# Selecting by density among crystals of space group P2

The task is to identify, from 10 crystals of space group P2, a crystal whose density equals 6.891 g/cm³ within 0.100 g/cm³. I proceed candidate by candidate, calculating the density with PET-MAD-S 1.6 in UPET 0.3.1. The candidates and their known mean atomic masses are as follows.

```
candidate     mean atomic mass (u)
TaSi2Ge2PbC2                 76.70
TaNbGe4                      94.06
TaVMoSi6                     55.15
TiVMoSi6                     40.36
TiNbMoSi6                    45.03
GaSn2                       102.38
TiGe3O8                      32.81
TiTaMoSi6                    54.81
ZnCdW2O8                     56.12
TiNbAl4                      41.45
```

Among crystals of space group P2, a higher mean atomic mass has mostly gone together with a higher density in earlier results, and I let this guide my choice.

A first calculation, for ZnCdW2O8, gives 7.932 g/cm³. The result is above the target. Moving to a lower mean atomic mass, I took TiVMoSi6, at 40.36 u, which gives 5.116 g/cm³. From the last two results, a linear estimate gives a mean atomic mass of about 50.29 u for the target. The candidate left with the closest mean atomic mass is TiTaMoSi6 (54.81 u), and it gives 6.631 g/cm³. The straight line through the previous two points meets the target at a mean atomic mass near 57.29 u. I chose TaVMoSi6, at 55.15 u, as the nearest remaining candidate and found 6.877 g/cm³. That matches the target of 6.891 g/cm³, and the search among the crystals is complete.